# Finding the strain along [0001] under uniaxial stress that gives SiC (wurtzite) a chosen maximum zone-centre phonon frequency without LO shift

What strain along [0001] under uniaxial stress brings the maximum zone-centre phonon frequency without LO shift of SiC (wurtzite) to 810.61 cm⁻¹? We accept anything within 2.00 cm⁻¹ and find it with PBE calculations in VASP. The list of possible settings is short: -1, -0.5, 0, +0.5 and +1 %. Nothing outside that list can be run.

Starting at 0 %, we get 815.41 cm⁻¹.
The result is too high, and we need a second point to know which way to move. At +1 % we get 800.08 cm⁻¹.
Putting a straight line through the last two results puts the target at roughly +0.31 %. The closest setting is +0.5 %, and there we get 807.89 cm⁻¹.
The target lies between the results for 0 % and +0.5 %, which are neighbouring settings, but neither result is within the tolerance. The closest is +0.5 %, with 807.89 cm⁻¹. A straight line between the two results reaches 810.61 cm⁻¹ at about +0.32 %.

Every run mentioned so far appears in the table below, earliest first.

| strain (%) | max. phonon at Γ, no LO shift (cm⁻¹) |
|---|---|
| 0 | 815.41 |
| 1 | 800.08 |
| 0.5 | 807.89 |